**Tuning the density of states near the Fermi level of ZrHfCo4Si4 (C2/m) by biaxial strain in the (100) plane**

The aim here is to find the biaxial strain in the (100) plane at which ZrHfCo4Si4 (C2/m) has a density of states near the Fermi level of 0.47 states/eV per atom, to within 0.01 states/eV per atom. The runs were done with optB88-vdW in CP2K 2026.2. The crystal structures were relaxed beforehand with PBE, a different method from the one used for the values here. Bear in mind that we can only look at -1, 0, +1 and +2 %, since those are the settings for which runs can be done here.

The first run, at 0 %, gives 0.51 states/eV per atom.

That is too high, and one run alone does not show which way to move, so a second run was made at +2 %. It gives 0.63 states/eV per atom.

A straight line through the last two runs reaches the target at about −0.7 %. The nearest available setting is −1 %, which gives 0.47 states/eV per atom.

That is close enough to the target of 0.47 states/eV per atom, and the search ends.